Which of the 14 oxygen vacancies has a defect formation energy of 3.754 eV, give or take 0.090 eV? I checked one candidate at a time with PBEsol calculations in VASP 6.6.1. Here is the maximum shift of a host atom for each candidate, taken from earlier calculations:

| candidate | crystal structure | defect | max. shift of a host atom (Å) |
|---|---|---|---|
| ZrSi3O8 | Cmmm | O vacancy (next to 3 Si), cell of 23 atoms | 0.15 |
| Si2CSO | Cc | O vacancy, cell of 29 atoms | 0.29 |
| ZrHfSiGeO8 | I-4m2 | O vacancy (next to 1 Ge), cell of 35 atoms | 0.42 |
| HfTi3O8 | Pm | O vacancy (site 5 of 8), cell of 23 atoms | 0.33 |
| SrTiO3 | cubic perovskite | O vacancy, cell of 39 atoms | 0.11 |
| HfTi2VO8 | Cmmm | O vacancy (next to 1 Hf, 1 Ti and 1 V), cell of 23 atoms | 0.34 |
| Al4Bi2O9 | Pbam | O vacancy (site 1 of 4), cell of 29 atoms | 0.37 |
| MnWO4 | P2/c | O vacancy (next to 1 Mn and 2 W), cell of 23 atoms | 0.14 |
| TaNbO3 | Cm | O vacancy (next to 1 Nb and 2 Ta), cell of 29 atoms | 0.07 |
| ScAlO3 | R3c | O vacancy, cell of 39 atoms | 0.04 |
| ZrHf3O8 | P1 | O vacancy (site 1 of 8), cell of 35 atoms | 0.07 |
| Hf2CO | R-3m | O vacancy, cell of 27 atoms | 0.05 |
| K2MoO4 | spinel | O vacancy, cell of 27 atoms | 0.30 |
| YInO3 | R32 | O vacancy (site 2 of 2), cell of 29 atoms | 0.20 |

The guide here was a trend from earlier results for oxygen vacancies, in which a larger maximum shift of a host atom mostly comes with a lower defect formation energy. First up was the O vacancy in Hf2CO, with a result of 4.699 eV. Since the result was too high, I moved to a crystal with a larger maximum shift of a host atom, the O vacancy in YInO3 (0.20 Å), and got 4.344 eV. That is too high, so the next candidate needed a larger maximum shift of a host atom: the O vacancy in K2MoO4, with 0.30 Å. It gave 5.186 eV. With the O vacancy in K2MoO4, the value went the wrong way despite the rule of thumb. The maximum shift of a host atom evidently isn't the whole story. Since the result was too high, I moved to a crystal with a larger maximum shift of a host atom, the O vacancy in ZrHfSiGeO8 (0.42 Å), and got 3.774 eV. That matches the target of 3.754 eV, so the search among the crystals ended here after four runs.